Among 13 crystals that contain zinc, we look for a band gap of 0.82 eV within 0.20 eV, running HSEsol calculations in VASP for one candidate at a time. A relaxation with PBEsol provides the crystal structures for these calculations.

We already know the mean atomic mass of all candidates, as the following table shows.

<table>
<tr><th>candidate</th><th>mean atomic mass (u)</th></tr>
<tr><td>KZnF3 (cubic perovskite)</td><td>32.3</td></tr>
<tr><td>MgZn3Se4 (Cm)</td><td>67.0</td></tr>
<tr><td>Zn5TeS4 (I-4m2)</td><td>58.3</td></tr>
<tr><td>MgZnTe2 (R3m)</td><td>86.2</td></tr>
<tr><td>ZnP2O6 (Cc)</td><td>24.8</td></tr>
<tr><td>MgZn2SeS2 (P3m1)</td><td>49.7</td></tr>
<tr><td>ZnCdSe2 (P3m1)</td><td>83.9</td></tr>
<tr><td>MgZnO2 (P4/mmm)</td><td>30.4</td></tr>
<tr><td>HgZnTe2 (R3m)</td><td>130.3</td></tr>
<tr><td>MgZnCd2Te4 (Cm)</td><td>103.1</td></tr>
<tr><td>MgZnTe2 (P3m1)</td><td>86.2</td></tr>
<tr><td>MgZnO2 (P3m1)</td><td>30.4</td></tr>
<tr><td>ZnSnN2 (P3m1)</td><td>53.0</td></tr>
</table>

The choice follows a trend from earlier results for crystals that contain zinc: where the mean atomic mass is higher, the band gap is mostly smaller.

For MgZn2SeS2, the first candidate, we get 2.84 eV. To bring the value down, we take ZnCdSe2, a crystal with a higher mean atomic mass of 83.9 u. The result is 1.66 eV. A linear estimate from the last two results suggests a mean atomic mass of roughly 108.2 u. The closest remaining candidate is MgZnCd2Te4, with 103.1 u, whose calculation yielded 1.89 eV. This time the rule of thumb fails: MgZnCd2Te4 moves the result away from the target. We keep in mind that mean atomic mass is not all that counts and go on. We are above the target and move to a higher mean atomic mass: HgZnTe2, at 130.3 u, yields 0.70 eV. The search ends with HgZnTe2, which gives 0.70 eV and meets the target.